Search among 11 films that contain manganese for a net spin moment per atom of 2.080 μB, tolerance 0.070 μB. Method: PBEsol in the unnamed code, one candidate per run.

Density of states near the Fermi level for each candidate, known from earlier calculations:

| candidate | crystal structure | film | DOS within 0.2 eV of the Fermi level (states/eV per atom) |
|---|---|---|---|
| LaMnAs(100) | P4/nmm | 6.0 Å | 0.89 |
| ScMnGa2Ni4(100) | – | 8 Å, Sc at the surface | 0.65 |
| NaMnP(100) | P4/nmm | 5.6 Å | 0.54 |
| MnCo3(110) | P4/mmm | 7.9 Å | 1.19 |
| Mn2Fe3Co4Ni6(100) | – | 11 Å, Mn at the surface | 1.04 |
| MnAl2Co(110) | P4/mmm | 4.0 Å | 0.93 |
| MnGaFeAs(001) | P2_1 | 14.0 Å | 0.79 |
| MnFe2Co2(010) | Imm2 | 3.5 Å | 1.27 |
| MnFeP2(010) | Pmn2_1 | 15.5 Å | 0.75 |
| MnAlCo2(110) | Heusler | 6.0 Å | 1.01 |
| Mn2GaCo(110) | F-43m | 4.0 Å | 0.67 |

Earlier results on films that contain manganese are used here. In that group, the net spin moment per atom is mostly larger where the density of states near the Fermi level is higher. We start with LaMnAs(100). Result: 0.413 μB. Too low. Next is a crystal with a higher density of states near the Fermi level: MnCo3(110), at 1.19 states/eV per atom. It gives 2.052 μB. This is the crystal in question, and the search is done.